Using PBE in the unnamed code, I searched for the share of Ge replaced by As at which NiPd2PtGe4 (Pm) has a lattice parameter c of 6.2230 Å, within 0.0020 Å. As for the grid, it covers 0, 6.25, 12.5 and 25 % and nothing in between, since no other settings could be run.

First try: 0 %, which gives 6.1796 Å. With the first run at the end of the range already too low, the search could only move one way. Running 6.25 % gave 6.1903 Å. A straight line through the last two runs reaches the target at about 25.4 %. The nearest available setting is 25 %, which gives 6.2234 Å. Close enough: the result is within tolerance, and three runs were needed in total.